The question is at which pressure the mean nearest-neighbour distance of Mg3ZnO4 (P4/mmm) reaches 2.067 Å, within 0.002 Å. It is answered by calculations with PBEsol in GPAW. At settings other than 0, 2.5, 5 and 10 GPa, no runs could be done.

The first run, at 0 GPa, gives 2.105 Å. The current result is too high, and pressure usually brings the atoms closer together. This fixes the side on which the next setting is chosen. At 2.5 GPa the calculation gives 2.094 Å. A straight line fitted through the two latest points meets the target near 8.6 GPa. The closest setting available, 10 GPa, yields 2.067 Å. Since this value satisfies the tolerance, the search terminates after three runs.

Each of the runs discussed above appears in the table below, in order of execution.

| pressure (GPa) | mean nearest-neighbour distance (Å) |
|---|---|
| 0 | 2.105 |
| 2.5 | 2.094 |
| 10 | 2.067 |